The strain along [1-100] under uniaxial stress at which the Fermi velocity of SiTe2 (CdI2 type) reaches 4.869 ×10⁵ m/s, within 0.040 ×10⁵ m/s, is determined from rVV10 calculations performed with Quantum ESPRESSO. Only the settings -2.4, -1.2, 0, +1.2 and +2.4 % were accessible to the calculations.

An initial run at -1.2 % yields 5.084 ×10⁵ m/s. The result is too high. Since a single run does not indicate which direction to take, a further calculation at -2.4 % is made, yielding 5.106 ×10⁵ m/s. Since the previous step increased the deviation, a run on the opposite side, at 0 %, is performed and gives 4.980 ×10⁵ m/s. A linear estimate from the last two runs places the target near +2.1 %, so the closest available setting, +2.4 %, is used next and yields 4.666 ×10⁵ m/s. A straight line through the last two runs reaches the target at about +0.8 %. The nearest available setting, +1.2 %, gives 4.785 ×10⁵ m/s. No setting meets the tolerance. The neighbouring settings 0 % and +1.2 % give results either side of the target of 4.869 ×10⁵ m/s, but neither lies close enough. The nearer is +1.2 %, with 4.785 ×10⁵ m/s, and a straight line between the two results reaches 4.869 ×10⁵ m/s at about +0.7 %.